This section searches 9 crystals that contain aluminium for a band gap of 1.58 eV within 0.04 eV. Each candidate is calculated in turn with WC in GPAW. The crystal structures come from an earlier relaxation with PBE. Each candidate comes with a known mean atomic mass, collected in the table below.

```
candidate,mean atomic mass (u)
Al3GaB2AsP5 (Cm),34
K2AlAuI6 (P4/mmm),106
NbAlC2 (P6_3mc),36
AlIn3O6 (Cm),47
Al5GaP6 (P31m),33
V4AlTe8 (F-43m),96
AlInBiSb (R3m),118
Ca6AlAu (C2/m),58
AlAgTe2 (I-42d),98
```

Earlier results for crystals that contain aluminium show that those with a higher mean atomic mass mostly have a smaller band gap. This guides the choice of candidates.

The search starts at Ca6AlAu, whose band gap is 0.00 eV.

Since the result is too low, the next candidate has a lower mean atomic mass. We choose Al5GaP6 (33 u) and obtain 1.60 eV.

This crystal meets the target of 1.58 eV, and the search stops.